At what biaxial strain in the (0001) plane does the volume per atom of SiGeO4 (P321) reach 16.252 Å³ within 0.030 Å³? Runs with r2SCAN in VASP settle this. Calculations are available only at -2.4, -1.6, -0.8 and 0 %, so the answer must be chosen from these settings.

The search begins at 0 % with a value of 16.712 Å³. The value so far is too high. Since stretching a crystal usually gives it more volume, the next run uses -0.8 %, which gives 16.485 Å³.

A straight line through the two latest results gives about -1.62 % for the target. The nearest available setting, -1.6 %, yields 16.261 Å³. The result is within the tolerance, which ends the search after three runs.

The table below lists all runs described above, in the order in which they were performed.

```
strain (%),volume per atom (Å³)
0,16.712
-0.8,16.485
-1.6,16.261
```